Take ZrSiC2 (P3m1). Which biaxial strain in the (0001) plane gives it a minimum direct gap of 0.56 eV, to within 0.01 eV? We'll find out by running PBEsol in VASP 6.6.1. Runs are possible at -2, -1, 0, +1 and +2 %. That's the full list.

First run: -1 %. Result: 0.63 eV. The value is too high. To see which way it moves, we need a second run. At 0 % it's 0.70 eV. The straight line through the last two results reaches the target near -2.0 %. So next is -2 %, the closest we have. That gives 0.56 eV. That is close enough to 0.56 eV. The search is done after three runs.